Which of the crystals that contain nitrogen has the wanted band gap

Among 12 crystals that contain nitrogen, we look for one whose band gap is 4.73 eV, to within 0.09 eV. Each candidate is calculated separately with PBE0@PBE, using GPAW. Before these calculations, the structures were relaxed with a different method, rev-vdW-DF2. For every candidate the mean atomic mass is known in advance, as listed below.

| candidate | structure | mean atomic mass (u) |
|---|---|---|
| AlInBN3 | Cmcm | 32 |
| YAl3B2N6 | Cm | 23 |
| AlPN2 | C2/m | 21 |
| AlN | P6_3/mmc | 20 |
| B8PN7 | Fmm2 | 13 |
| AlB2N3 | Fmm2 | 15 |
| BN | P-6m2 | 12 |
| B3AsN2 | Cm | 23 |
| GaN | Fmm2 | 42 |
| InB2N3 | Fmm2 | 30 |
| HgPI2N | Amm2 | 100 |
| HgAsI2N | Amm2 | 109 |

To choose among the candidates, we use a trend seen in earlier results for crystals that contain nitrogen: those with a higher mean atomic mass mostly show a smaller band gap. The first candidate is AlN, and its band gap comes out as 3.64 eV. That lies below the target, so we look for a lower mean atomic mass. The choice is BN, whose mean atomic mass is 12 u, and the result is 6.36 eV. From a linear estimate based on the last two runs, the target should lie at a mean atomic mass near 17 u. The closest candidate left is AlB2N3, with 15 u. Its result is 4.74 eV. This is close enough to the target, so we have found the crystal in question.